**How a crystal with a target maximum zone-centre phonon frequency without LO shift is picked out from crystals of four elements**

The task is to find which of 11 crystals of four elements has a maximum zone-centre phonon frequency without LO shift of 281.9 cm⁻¹, within 20.0 cm⁻¹. For this, the maximum zone-centre phonon frequency without LO shift of one candidate after another is calculated with PBEsol, using VASP. The table below gives the bulk modulus for each candidate, as obtained in earlier calculations.

| candidate | bulk modulus (GPa) |
|---|---|
| AlGaInAs3 (Cm) | 65.4 |
| Ga3AsPN (Imm2) | 97.2 |
| Si2GeSnO8 (Imm2) | 237.3 |
| Al3Ga2SbAs4 (R3m) | 65.8 |
| Mg2AlCuS4 (I-42m) | 71.5 |
| Sr2CuAuO4 (C2/m) | 92.8 |
| ZrIr2MoSi2 (Pmc2_1) | 250.2 |
| Pb4Te2SeS (C2/m) | 50.2 |
| Pb4TeSe2S (P4/mmm) | 51.8 |
| BeCd2Te2Se (P3m1) | 46.2 |
| Al2GaInO6 (P-3m1) | 205.0 |

Earlier results for crystals of four elements show that those with a higher bulk modulus mostly have a higher maximum zone-centre phonon frequency without LO shift. This is used to guide the choice of the next candidate. To begin with, the maximum zone-centre phonon frequency without LO shift of Pb4Te2SeS is calculated. It is 164.9 cm⁻¹. The value is too low. The next candidate is therefore Sr2CuAuO4, whose bulk modulus of 92.8 GPa is higher, and 620.9 cm⁻¹ is found for it. By a linear estimate through the last two points, a bulk modulus of about 61.1 GPa would be needed. Of the candidates not yet calculated, AlGaInAs3 comes nearest, at 65.4 GPa, and its result is 347.4 cm⁻¹. The value is too high. The next candidate is therefore Pb4TeSe2S, whose bulk modulus of 51.8 GPa is lower, and 183.1 cm⁻¹ is found for it. Here a search is seen to end without a result. The guiding rule and the values obtained so far suggest that the wanted bulk modulus lies between 51.8 GPa and 65.4 GPa. However, no remaining candidate has a bulk modulus in this window, so no further run is made. The closest value, 347.4 cm⁻¹, belongs to AlGaInAs3.